# Matching a target minimum direct gap within crystals of three elements

Looking among 9 crystals of three elements for a minimum direct gap of 2.9 eV within 0.1 eV. Minimum direct gap is calculated for one candidate at a time, with PBE+D3(BJ) in ABINIT. Geometries come from an earlier relaxation with r2SCAN.

Each candidate with its known mean atomic mass:

```
candidate  structure  mean atomic mass (u)
Si3GeO8         C2/m                    24
SnSiO4          Pmmm                    35
KBrO3            R3m                    33
LiBrO3           R3m                    27
ZnBe2F6         C222                    22
Si3SnO8         C2/m                    28
Rb5AgTe3       P-62m                   102
NaLuS2          R-3m                    66
MgZnO2            Cm                    30
```

For crystals of three elements, earlier results link a higher mean atomic mass mostly to a smaller minimum direct gap, which guides the next choice. The first candidate, ZnBe2F6, gives 6.1 eV. This is too high, so a crystal with a higher mean atomic mass is taken next: NaLuS2, whose mean atomic mass is 66 u. It gives 3.2 eV. The result is too high, so Rb5AgTe3 follows, its mean atomic mass higher at 102 u. Result 1.1 eV. The search stops here. Judging by the results so far and the rule that guided the search, the wanted crystal has a mean atomic mass between 66 u and 102 u. None of the candidates not yet tried is in that range. The closest so far is NaLuS2, with 3.2 eV.